### Tuning the volume per atom of CoPtO2 (R-3m) by biaxial strain in the (11-20) plane

The target is a volume per atom of 10.007 Å³ for CoPtO2 (R-3m), with a tolerance of 0.010 Å³. We vary the biaxial strain in the (11-20) plane and compute each setting with PBEsol in VASP 6.6.1. Runs are possible only at -0.75, 0, +0.75 and +1.5 %, and the search therefore stays within this set.

At 0 %, the first calculation yields 10.089 Å³. So far the value is too high. We know that stretching a crystal usually gives it more volume. The next run therefore uses −0.75 % and returns 10.006 Å³. The result meets the target of 10.007 Å³ within the tolerance, so the search stops here. Between the runs, linear interpolation puts the exact value of 10.007 Å³ near −0.741 %.